The goal is a strain normal to the plane of 1.155 % for Hf2Ti3NbN6 (C2/m), within 0.100 %. We look for the biaxial strain in the (001) plane that gives it. The runs use PBEsol in VASP. There are runs at -2, -1, +1 and +2 %. Those are the only settings we can use.

Start with +1 %. The value comes out at -0.510 %.
Right now we are too low. From physics, a crystal that is stretched in a plane usually gets thinner across it. So the next run should use -2 %. That run gives 1.168 %.
That does it. At -2 % we get 1.168 %, which counts as 1.155 %. We needed two runs.
Between the runs, interpolation gives about -1.98 % for a value of exactly 1.155 %.